A search was made among 15 crystals that contain nickel for a Young's modulus of 228 GPa, within 6 GPa, with each candidate calculated in turn using PET-OMat-S in UPET. Previously calculated values of the volume per atom for the candidates were as follows.

```
candidate    structure  volume per atom (Å³)
TiAlCoNi          P4mm                  12.7
NiGe         NiAs type                  14.1
Ni2Cu2Ru        I4/mmm                  11.9
Fe2Co3Ni3         Fmmm                  11.0
FeCo2Ni           P4mm                  11.0
HfNiSi2         P4/mmm                  14.3
Ti3Ni3SiGe2      P-62m                  13.7
NiPtRu2           Cmmm                  13.6
Ni5Pt3Si7Ge         Pm                  13.6
Ni2CuSn           Amm2                  13.3
TiCoNi2Ge4          Pm                  14.6
CaZrNi6B          P4mm                  12.9
CoNi4Cu5         P-6m2                  11.2
Fe2Ni5Pt        P4/mmm                  11.7
TiNi6Si4         P-6m2                  12.0
```

Among crystals that contain nickel, a larger volume per atom had been found mostly to go with a lower Young's modulus in earlier results. The search made use of this trend.

Starting with Ni2Cu2Ru, the calculation gave 177 GPa. To raise the result, a candidate with a smaller volume per atom was selected, namely Fe2Co3Ni3 (11.0 Å³). It gave 231 GPa. This crystal matched the target of 228 GPa, and the search ended after two runs.